Among 8 crystals of space group Pmm2, which one comes to a formation energy of -0.2964 eV/atom, within 0.0700 eV/atom? To find out, PBEsol calculations are run in VASP, one crystal at a time. We already have the mean atomic mass for all candidates, as listed here.

| candidate | mean atomic mass (u) |
|---|---|
| Mg3HgSe2S2 | 61.95 |
| Sc2HfNbAg4 | 99.10 |
| CuAu2Pd3Sn2 | 126.77 |
| MgZnTeSe | 74.06 |
| Ca12SiGe3O4 | 39.55 |
| Al3GaAsP3 | 39.81 |
| KNaHf4Bi2O12 | 69.30 |
| ReW3O12 | 58.11 |

To choose among the candidates, we use what earlier results show for crystals of space group Pmm2: a higher mean atomic mass mostly comes with a higher formation energy.

Candidate 1 is Ca12SiGe3O4. The calculation gives -1.6130 eV/atom. Since the value lies below the target, we take KNaHf4Bi2O12, whose mean atomic mass is higher at 69.30 u. Its result is -2.7734 eV/atom. For KNaHf4Bi2O12 the value went the wrong way. This shows that mean atomic mass is only a rough guide, and the search continues. Since the value lies below the target, we take CuAu2Pd3Sn2, whose mean atomic mass is higher at 126.77 u. Its result is -0.2954 eV/atom. Since this lies within the tolerance, the search ends with this crystal.